Here the search runs over 10 crystals of four elements, seeking a band gap of 3.4 eV within 0.1 eV. We compute one candidate at a time, with AM05 in Quantum ESPRESSO. Note for reference: the atomic positions and cells were relaxed with PBE before these calculations were run. The table below gives the known mean atomic mass of each candidate.

| candidate | structure | mean atomic mass (u) |
|---|---|---|
| NaLaZr2O6 | I-42m | 44.0 |
| CaZnCd2O4 | Pm | 49.3 |
| ZrHfTi2N4 | R3m | 52.7 |
| K2BiSbO6 | R3 | 50.5 |
| CoPtSiGe | P2_1 | 88.7 |
| Y2GaInN4 | I-4m2 | 52.3 |
| WMoSi2Ge2 | P4mm | 80.2 |
| Ba3Mg2Hf3Sb10 | Amm2 | 123.0 |
| Ca2ZrHfO6 | P4/mmm | 44.6 |
| HfTiPb2O6 | Pmm2 | 73.7 |

For crystals of four elements, previous results suggest that the band gap is mostly smaller where the mean atomic mass is higher. The choice is guided by this.

1. The first candidate is Ba3Mg2Hf3Sb10, with a band gap of 0.0 eV.
2. Too low. The next candidate, ZrHfTi2N4, has a lower mean atomic mass (52.7 u) and gives 0.0 eV.
3. Since this falls short, we choose a candidate with a lower mean atomic mass, namely Ca2ZrHfO6 (44.6 u). Its result is 3.4 eV.

Since the result lies within the tolerance, this is the crystal sought and no further candidates need checking.